### CoCu (NiAs type): finding the biaxial strain in the (0001) plane that gives the wanted Fermi velocity

Here we look for a biaxial strain in the (0001) plane that brings the Fermi velocity of CoCu (NiAs type) to 3.217 ×10⁵ m/s. The tolerance is 0.005 ×10⁵ m/s. The runs use PBEsol in VASP. Only a fixed set of settings can be run: 0, +0.5, +1 and +1.5 %.

The first run, at +1 %, gives 3.157 ×10⁵ m/s.
Too low. We do not yet know which way the setting should move. A second run at +1.5 % gives 3.127 ×10⁵ m/s.
Draw a straight line through the last two results. It hits the target near 0.00 %. We run at 0 %, the closest setting we have, and get 3.220 ×10⁵ m/s.
Good, that is within the tolerance. No more runs are needed.

The table below lists all of these runs, in the order they were made.

\begin{tabular}{lr}
\hline
strain (\%) & mean Fermi velocity (×10⁵ m/s) \\
\hline
1 & 3.157 \\
1.5 & 3.127 \\
0 & 3.220 \\
\hline
\end{tabular}